### Finding the pressure that gives H7C11N (P2_1/c) the wanted band gap

At which pressure does the band gap of H7C11N (P2_1/c) reach 2.140 eV, within 0.010 eV? To answer this I ran calculations with r2SCAN+D3(BJ) in the unnamed plane-wave code. Runs are possible only at the following settings: 0, 1, 2 and 4 GPa.

The calculation at 4 GPa, the first of the series, gave 2.050 eV. 1 GPa was tried next, because the first run, made at the end of the range of settings, gave a value that was too low and left candidates on one side only. It gave 2.195 eV. The last two runs, joined by a straight line, suggest about 2.1 GPa. At 2 GPa, the nearest setting available, the result was 2.139 eV. With this result the target is met within the tolerance, after three runs.